**Finding the biaxial strain in the (100) plane at which W4SeS7 (Cm) has the wanted minimum direct gap**

We want to find the biaxial strain in the (100) plane at which the minimum direct gap of W4SeS7 (Cm) comes to 1.31 eV, to within 0.01 eV, using PBE calculations in CP2K 2026.2. The crystal structures were relaxed beforehand with PBE+D3(BJ), a different method from the one used for these values. The available settings are -3.6, -2.4, -1.2 and 0 %, and any answer must come from this list.

The search begins at 0 %, with a result of 1.47 eV. The first run already used the setting at the end of the range, and its value came out too high. Only settings on one side remain, so the next run used -1.2 %, which gave 1.39 eV. The last two runs define a straight line that crosses the target at about -2.4 %. At -2.4 %, the closest setting we can use, the result is 1.31 eV. That meets the target of 1.31 eV within the tolerance, which ends the search after three runs.